**Finding the pressure that gives InTlPN (R3m) a wanted density**

Question: what pressure gives InTlPN (R3m) a density of 7.8 g/cm³, within 0.1 g/cm³? Runs at several settings with LDA in SIESTA answer it. The calculations are limited to 0, 1.5, 3 and 6 GPa, and no other settings are possible.

A first calculation at 0 GPa gives 7.3 g/cm³. Current value: too low. Because pressure raises the density, the search moves toward 3 GPa. Result: 7.6 g/cm³.

Drawing a straight line through the last two points puts the target near 5.0 GPa. We run at 6 GPa, the closest setting, and get 7.8 g/cm³. The result falls within the tolerance. No further runs are needed.

Below is the full list of runs, in the same order as they were made.

```
pressure (GPa)	density (g/cm³)
0	7.3
3	7.6
6	7.8
```